At which biaxial strain in the (010) plane does the density of WSiGe (C2/m) come to 11.254 g/cm³, within 0.040 g/cm³? I answered this with calculations using r2SCAN in VASP. Only -2.4, -1.2, 0, +1.2 and +2.4 % can be used as settings.

A first run at 0 % results in 11.056 g/cm³.
At this point the result was too low. It is known that stretching a crystal usually lowers its density, so the next run used -2.4 % and gave 11.452 g/cm³.
Drawing a straight line through the two most recent results puts the target at roughly -1.2 %. The nearest setting I can use is -1.2 %. It gives 11.253 g/cm³.
This falls within the tolerance, which ends the search after three runs.